### Data on ZrNCl (R-3m): pressure and the resulting lattice parameter a

The question is which pressure gives ZrNCl (R-3m) a lattice parameter a of 3.5876 Å, within 0.0020 Å. It is answered by calculations with PET-OMat-S+D3(BJ), carried out in UPET 0.3.1. Calculations are available only at the following settings: 0, 1.5, 3, 4.5 and 6 GPa.

Starting at 0 GPa, the result is 3.5997 Å. Because pressure usually shortens the lattice parameters, a value that is too high points the search towards 3 GPa, where the result is 3.5749 Å. A linear estimate based on the last two runs gives about 1.5 GPa. Taking the nearest available setting, 1.5 GPa, the result is 3.5868 Å. This value is acceptable, being within the tolerance, and the search concludes with three runs in all.